The question is which of 12 crystals that contain indium reaches a transverse speed of sound of 2.018 km/s, within 0.100 km/s. Each candidate is calculated in turn, with PET-MAD-S 1.6 in UPET.

Table: mean nearest-neighbour distance for each candidate, from earlier calculations.

<table>
<tr><th>candidate</th><th>structure</th><th>mean nearest-neighbour distance (Å)</th></tr>
<tr><td>Al4GaInN6</td><td>Cm</td><td>1.91</td></tr>
<tr><td>GaIn6As7</td><td>R3m</td><td>2.60</td></tr>
<tr><td>In4Sb3P</td><td>Pmm2</td><td>2.70</td></tr>
<tr><td>Cs2InAgClF5</td><td>I4mm</td><td>2.38</td></tr>
<tr><td>In8AsP7</td><td>Cm</td><td>2.56</td></tr>
<tr><td>Ga2InCu3Se3S3</td><td>P31m</td><td>2.33</td></tr>
<tr><td>Sc2Al3GaIn2N8</td><td>C2/m</td><td>2.12</td></tr>
<tr><td>YInN2</td><td>P4/nmm</td><td>2.28</td></tr>
<tr><td>YInN2</td><td>R-3m</td><td>2.37</td></tr>
<tr><td>Al2In4As3N3</td><td>Cm</td><td>2.17</td></tr>
<tr><td>Y2GaIn2As</td><td>Amm2</td><td>2.93</td></tr>
<tr><td>In5BN6</td><td>P31m</td><td>1.91</td></tr>
</table>

The choice uses a trend seen before in crystals that contain indium. Crystals of this kind with a larger mean nearest-neighbour distance mostly have a lower transverse speed of sound.

In5BN6 is calculated first. The transverse speed of sound is 3.215 km/s.

Above the target. Next candidate: YInN2 (P4/nmm), with a larger mean nearest-neighbour distance of 2.28 Å. Result: 3.867 km/s.

The result for YInN2 (P4/nmm) moved away from the target. This goes against the rule of thumb. So the mean nearest-neighbour distance is not all that counts. The search goes on. Since the value is too high, I move to Y2GaIn2As, whose mean nearest-neighbour distance is larger at 2.93 Å. The result is 1.710 km/s.

This is too low. The next choice is In4Sb3P, whose mean nearest-neighbour distance is smaller, at 2.70 Å. It gives 2.018 km/s.

This crystal is the one sought. The search ends.